The goal is a mean nearest-neighbour distance of 2.700 Å for Cu5Au5Sn2 (P2), with a tolerance of 0.003 Å. We vary the pressure and calculate each case with SevenNet-l3i5 in SevenNet. The choice is restricted. Runs are possible at 0, 2.5, 5, 7.5 and 10 GPa, and not at values in between.

At 5 GPa, the starting point, the value comes out as 2.720 Å. Here the result is too high. Since pressure usually brings the atoms closer together, we can tell where to look rather than guess. The next run uses 7.5 GPa, and it yields 2.705 Å.

The direction was right and the step too short. A run further on, at 10 GPa, gives 2.691 Å. The settings 7.5 GPa and 10 GPa are neighbours, and the target of 2.700 Å lies between their results. Neither result is within the tolerance, though. The closest is 7.5 GPa, with 2.705 Å. A straight line between the two results reaches the target at about 8.4 GPa.

The runs described so far are gathered below. Each row is one run, listed in the order in which it was made.

```
pressure (GPa)  mean nearest-neighbour distance (Å)
5                                             2.720
7.5                                           2.705
10                                            2.691
```